This page records a search for the biaxial strain in the (0001) plane that brings the density of LaTi2BiO6 (R32) to 7.18 g/cm³ (tolerance 0.01 g/cm³), using SevenNet-l3i5 as implemented in SevenNet 0.13.0. Only the following settings can be computed: -0.8, 0, +0.8 and +1.6 %.

A first calculation at 0 % gives a value of 7.22 g/cm³. So far the value is too high. It is known that stretching a crystal usually lowers its density. The search therefore continues with +1.6 %, and the result is 7.14 g/cm³. According to a straight line through the last two values, the target should be met at roughly +0.80 %. The run at +0.8 %, the nearest setting available, gives 7.18 g/cm³. This agrees with the target of 7.18 g/cm³ within the tolerance, and the search ends after three runs.